## Setting the share of Ga replaced by Al to match a wanted mean nearest-neighbour distance for Ga2In2SeS3 (single layer)

We want to find the share of Ga replaced by Al at which Ga2In2SeS3 (single layer) has a mean nearest-neighbour distance of 2.3805 Å, give or take 0.0020 Å. The runs use PBEsol in VASP 6.6.1. You can choose from 0, 25, 50, 75 and 100 %. Other settings cannot be run.

The first run, at 100 %, gives 2.3574 Å.

With the first run at the end of the range already too low, every remaining candidate lies on one side. The workflow picks 50 % and obtains 2.3653 Å.

We keep going the same way, now to 25 %, since the last step did not reach the target. The result is 2.3749 Å.

Going by a straight line through the two latest results, the target should be at roughly 10 %. So we take 0 %, the nearest available, and obtain 2.3867 Å.

Neither 0 % nor 25 % gives a result within the tolerance, although the target 2.3805 Å lies between them and no setting sits in between. We report 25 % as the closest, with 2.3749 Å. Drawing a straight line between the two results suggests the target would be reached near 13 %.